## Choosing the biaxial strain in the (001) plane that gives AlGaSbAs (Pmm2) a target phonon-limited hole mobility at 300 K normal to the strained plane

Using VASP and r2SCAN, we search for the biaxial strain in the (001) plane at which AlGaSbAs (Pmm2) reaches a phonon-limited hole mobility at 300 K normal to the strained plane of 695.75 cm²/(V s) within 20.00 cm²/(V s). The mobility also draws on other calculations: HSE06 bands from VASP, and GGA electron–phonon couplings from Quantum ESPRESSO. Calculations are available only at the following settings: -2.4, -1.6, -0.8 and 0 %.

We begin at 0 % and obtain 495.28 cm²/(V s). Here the first result is too low, and it came from an extreme setting. That leaves settings on one side only. Taking -1.6 % next, we obtain 706.34 cm²/(V s). We have reached the target of 695.75 cm²/(V s) within the tolerance, so we stop. Between the runs, an interpolation puts exactly 695.75 cm²/(V s) at roughly -1.520 %.